For Mn2CoNiSb2 (R3m), we are looking for the pressure that gives a lattice parameter c of 19.878 Å within 0.030 Å. Each run is a PBEsol calculation in VASP 6.6.1. The available settings are 0, 3, 6 and 12 GPa, and nothing in between can be run.

Starting from 0 GPa, we get 20.029 Å.

Our current value is too high, and pressure usually shortens the lattice parameters. That tells us which side to search, so the next setting was 3 GPa, giving 19.884 Å. That is within the tolerance, so the search ends here after two runs.